Out of 10 crystals of three elements, the aim was to find one with a refractive index of 2.23, allowing 0.02. Candidates were calculated one after another with r2SCAN+D3(BJ)-ATM in the unnamed code. Before these calculations, the crystal structures had been relaxed with r2SCAN. Before the search, we gathered the minimum direct gap of each candidate from earlier calculations:

\begin{tabular}{lr}
\hline
candidate & minimum direct gap (eV) \\
\hline
Si5GeN8 (I-4) & 4.47 \\
Ba3P2O8 (R-3m) & 5.96 \\
HfTiO4 (Pmc2\_1) & 3.52 \\
MgZnO2 (Pmc2\_1) & 2.66 \\
Ge2SiN4 (Cc) & 3.28 \\
YNbO4 (C2/m) & 4.36 \\
Sr3Ta2O8 (R-3m) & 4.89 \\
Ba3As2O8 (R-3m) & 5.37 \\
ScCuS2 (I-42d) & 1.51 \\
ZrTi3O8 (Pm) & 3.62 \\
\hline
\end{tabular}

For crystals of three elements, earlier results indicated that a larger minimum direct gap mostly went with a lower refractive index. We used this to choose among the candidates.

We began with Sr3Ta2O8 and obtained 1.83.

The last value fell short of the target, so Ge2SiN4, with its smaller minimum direct gap of 3.28 eV, was calculated next, giving 2.23.

The value was close enough to 2.23, and the search stopped with this crystal.